### Finding the thickness of a film with (110) faces that gives BeSiN2 (I-42d) a set mean nearest-neighbour distance

The aim is to find the thickness of a film with (110) faces that gives BeSiN2 (I-42d) a mean nearest-neighbour distance of 1.66 Å, to within 0.01 Å. We run calculations with SevenNet-0 in SevenNet to find it. The runs are limited to 5.8, 7.2, 8.6 and 10.1 Å.

We start at 7.2 Å. The result is 1.70 Å.

This is above the target. We cannot yet tell which way to move. A second run at 5.8 Å gives 1.67 Å.

This is within the tolerance of the target, so the search ends.